Finding a target density of states near the Fermi level for LaFe2P2 (I4/mmm) by varying the biaxial strain in the (001) plane

Using r2SCAN in VASP, we calculate the density of states near the Fermi level of LaFe2P2 (I4/mmm) at several settings of the biaxial strain in the (001) plane, looking for the one that gives 0.732 states/eV per atom within 0.005 states/eV per atom. Before these calculations, the crystal structures had been relaxed with a different method, PBE. Runs are available at -1.6, -0.8, 0, +0.8 and +1.6 % and at no other settings.

The first run, at +0.8 %, gives 0.665 states/eV per atom. This falls short of the target. To find out which way to move, we make a second run at 0 %, which gives 0.691 states/eV per atom. From a linear estimate through the last two runs we get about -1.26 %, so we run at the nearest available setting, -1.6 %. It gives 0.744 states/eV per atom. The runs at -1.6 % and 0 % fall on either side of the target. We therefore try -0.8 %, which lies between them, and get 0.717 states/eV per atom. The search ends without a match. The settings -1.6 % and -0.8 % sit next to each other, and the target of 0.732 states/eV per atom falls between their results, yet both miss the tolerance. Of the two, -1.6 % comes closest with 0.744 states/eV per atom. If we draw a straight line between the two results, it meets the target at roughly -1.24 %.